The question is which of 12 crystals of space group I-4 has a band gap of 1.352 eV, within 0.200 eV. The band gap is calculated for one candidate at a time with PBEsol in the unnamed code. The candidates and their volumes per atom, as obtained in earlier calculations, are as follows:

```
candidate   volume per atom (Å³)
ZrHfNbVO8                 10.642
LiAgB2Se4                 18.014
ZnAu2SiSe4                23.289
MgCdPb2P4                 26.358
LiAgB2S4                  15.123
CdAgAuSiS4                21.415
VGaSe4                    25.099
Na2BeSnS4                 22.085
Ca2SiGeN4                 12.427
LiGeBO4                   10.023
ZrHfSi2O8                  9.719
Li2GaInS4                 21.041
```

The choice of candidates is guided by earlier results for crystals of space group I-4, in which a larger volume per atom has mostly gone together with a smaller band gap.

For the first candidate, Li2GaInS4, the calculated band gap is 2.529 eV. The result is too high, so a crystal whose volume per atom is larger comes next. That is VGaSe4 (25.099 Å³), which gives 0.000 eV. Following a linear estimate based on the last two results, a volume per atom near 22.930 Å³ should hit the target. Among the candidates left, ZnAu2SiSe4 (23.289 Å³) is nearest and gives 0.000 eV. The value falls short, so the next choice is CdAgAuSiS4, whose volume per atom of 21.415 Å³ is smaller. Its result is 0.556 eV. Unfortunately this one ends without a hit. Every result so far, read together with the rule that steered the search, points to a volume per atom between 21.041 Å³ and 21.415 Å³, and none of the candidates we haven't tried yet lies in that range. For the record, CdAgAuSiS4 came closest to 1.352 eV with 0.556 eV.